### Finding a crystal with a chosen longitudinal speed of sound among crystals of space group P3m1

The search looks among 9 crystals of space group P3m1 for one with a longitudinal speed of sound of 6.7 km/s, to within 0.2 km/s. Candidates are calculated one after the other with PET-OMAD-S in UPET 0.3.1.

The table below lists the mean nearest-neighbour distance of every candidate, taken from earlier calculations.

\begin{tabular}{lr}
\hline
candidate & mean nearest-neighbour distance (Å) \\
\hline
Si7SnC8 & 1.90 \\
B3AsPN & 1.80 \\
Mg2Zn2TeS3 & 2.42 \\
Al3As2P & 2.41 \\
In3As2P & 2.59 \\
Cd8TeSe3S4 & 2.56 \\
Ga3As2P & 2.40 \\
ZnHg3Se4 & 2.57 \\
TiW3C2N2 & 2.15 \\
\hline
\end{tabular}

Among crystals of space group P3m1, a larger mean nearest-neighbour distance has mostly gone with a lower longitudinal speed of sound in earlier results, and the search uses this as a guide.

For the first candidate, Cd8TeSe3S4, the result is 3.7 km/s. That is too low, so a crystal with a smaller mean nearest-neighbour distance comes next: TiW3C2N2, whose mean nearest-neighbour distance is 2.15 Å. It gives 6.6 km/s. That matches the target of 6.7 km/s, and the search stops with this crystal.